Among 16 crystals that contain copper we look for a crystal whose volume per atom is 10.13 Å³ to within 0.60 Å³. Each candidate is calculated separately with PBE, using VASP. The mean atomic mass of each candidate is already known and listed below.

```
candidate,mean atomic mass (u)
NiCu5 (P2/m),62.74
Sr4CuAgO8 (C2/m),46.42
LiGaInCuO4 (P3m1),39.88
BaCu2As2 (I4/mmm),82.85
InTlCu2Se4 (I-4),95.27
Ni2CuPb (P3m1),97.03
Cu3AuBr4 (I4/mmm),88.40
V3Cu3Sn2 (P-6m2),72.61
CuAu3Sn4 (P2/m),141.16
Ni3Cu3Sn2 (R-3m),75.52
CoNi4Cu (Cm),59.54
VInCu4 (P6_3mc),69.99
Mg4CuBi2Sb3 (Pm),94.40
AlCo2CuO4 (C2/m),34.05
GaCuSeS (Cc),61.08
ScCuSe2 (I-42d),66.61
```

Earlier results for crystals that contain copper show that those with a higher mean atomic mass mostly have a larger volume per atom. This guides the choice of candidates.

For ScCuSe2, chosen first, the result is 24.78 Å³. A candidate with a lower mean atomic mass should bring the value down. The next one is AlCo2CuO4, whose mean atomic mass is 34.05 u, and it gives 10.28 Å³. Since this value is within the tolerance of the target, the crystal is the one sought, found after two runs.